### Looking through crystals of space group R3m for a set value of minimum direct gap

Which of these 13 crystals of space group R3m reaches a minimum direct gap of 2.7 eV, within 0.1 eV? We find out by running r2SCAN+D3(BJ) in VASP 6.6.1 on one candidate after another. The crystal structures had been relaxed beforehand, using PBE. Each candidate's mean atomic mass is known in advance, and the table lists it.

```
candidate   mean atomic mass (u)
Al4SbAsP2                  45.82
AlGa4Sb5                   91.47
Al3GaSb3As                 73.86
Al4AsP3                    34.47
AlGa3In3P7                 56.96
Ga3In4P7                   63.23
Al2TeC                     48.39
ZnSiN2                     30.37
GaInN2                     53.14
In2AsP                     83.88
MgZn4S5                    44.61
Cd6HgTe7                  126.30
Ga5As4P                    67.93
```

We can use a trend from earlier results. For crystals of space group R3m, the minimum direct gap is mostly smaller where the mean atomic mass is higher. Starting with AlGa3In3P7, we get 1.1 eV. Too low, so we move to a lower mean atomic mass and try Al4AsP3 (34.47 u), which gives 2.6 eV. This is the crystal we were looking for, found after two runs.